We ask at which pressure the mean nearest-neighbour distance of TaAlCoRu (P4mm) reaches 2.579 Å, within 0.001 Å. PBEsol calculations in VASP answer this. Calculations are available only at 0, 2, 4 and 6 GPa.

We start at 0 GPa. This gives 2.587 Å. So far the value is too high. The next setting is 4 GPa, chosen because pressure usually brings the atoms closer together. It gives 2.571 Å.

Drawing a straight line through the last two results points to about 2.0 GPa. At the nearest setting, 2 GPa, the result is 2.579 Å. The tolerance is met, and the search ends here.